**Which of the crystals of two elements has the wanted band gap**

The question is which of 16 crystals of two elements has a band gap of 4.70 eV, within 0.20 eV. The band gap is calculated for one candidate at a time with PBE0 in VASP. The candidates and their known mean atomic masses are:

| candidate | mean atomic mass (u) |
|---|---|
| CdS (wurtzite) | 72.23 |
| ZrS2 (CdI2 type) | 51.78 |
| CdS (zinc blende) | 72.23 |
| KCl (CsCl type) | 37.27 |
| KCl (zinc blende) | 37.27 |
| MgO (P6_3/mmc) | 20.15 |
| CdSe (zinc blende) | 95.69 |
| SiO2 (P4_2/nmc) | 20.03 |
| BaTe (rock salt) | 132.47 |
| CaSe (zinc blende) | 59.52 |
| AgI (wurtzite) | 117.39 |
| NaH (rock salt) | 12.00 |
| CsI (P6_3/mmc) | 129.91 |
| CdTe (zinc blende) | 120.00 |
| PbSe (zinc blende) | 143.09 |
| ScAl3 (Cu3Au type) | 31.48 |

Earlier results for crystals of two elements show that those with a higher mean atomic mass mostly have a smaller band gap. This guides the choice of the next candidate.

I start with KCl (CsCl type), which gives 6.95 eV. Above target. The next choice is CdS (wurtzite), with a higher mean atomic mass of 72.23 u, giving 2.85 eV. The last two results, on a straight line, call for a mean atomic mass near 56.46 u. CaSe comes closest with 59.52 u and gives 4.78 eV. With this, the crystal that meets the target of 4.70 eV is found, and the search ends.